Which of 14 crystals of three elements has a volume per atom of 12.6 Å³, within 0.6 Å³? We calculate the volume per atom for one candidate at a time, using r2SCAN+D3(BJ)-ATM in the unnamed code. The mean atomic mass of each candidate is already known. It is listed below.

| candidate | structure | mean atomic mass (u) |
|---|---|---|
| Zn3BeTe4 | P-43m | 89.44 |
| LaAlO3 | R-3c | 42.78 |
| VMoN2 | P-6m2 | 43.73 |
| HfVS4 | P-3m1 | 59.61 |
| SrSnO3 | Pnma | 50.87 |
| SrTiO3 | cubic perovskite | 36.70 |
| GaAlAs2 | P3m1 | 61.64 |
| TiSnO4 | I4_1md | 38.43 |
| Rb2PtCl6 | Fm-3m | 64.30 |
| ZrTiN2 | Cm | 41.78 |
| BaTiO3 | Amm2 | 46.64 |
| Si2SnO6 | C2 | 30.10 |
| AlInAs2 | P3m1 | 72.91 |
| AlAgSe2 | P6_3/mmc | 73.20 |

Among crystals of three elements, a higher mean atomic mass mostly goes with a larger volume per atom. This is known from earlier results. It guided my choice. First we calculate GaAlAs2. It gives 22.6 Å³. Since the result is too high, we look for a lower mean atomic mass. SrTiO3 has 36.70 u. Its result is 11.9 Å³. We draw a straight line through the last two results. It meets the target at a mean atomic mass of about 38.33 u. The nearest remaining crystal is TiSnO4 (38.43 u). Its result is 11.2 Å³. The result for TiSnO4 moved away from the target. This goes against the rule of thumb. So mean atomic mass is not all that counts. We continue the search. Since the result is too low, we look for a higher mean atomic mass. LaAlO3 has 42.78 u. Its result is 10.8 Å³. For LaAlO3, the result went the wrong way. The rule of thumb does not hold here. The mean atomic mass alone does not decide the result. The search goes on. Since the result is too low, we look for a higher mean atomic mass. BaTiO3 has 46.64 u. Its result is 12.9 Å³. The target is met by BaTiO3, at 12.9 Å³. In total we made five runs.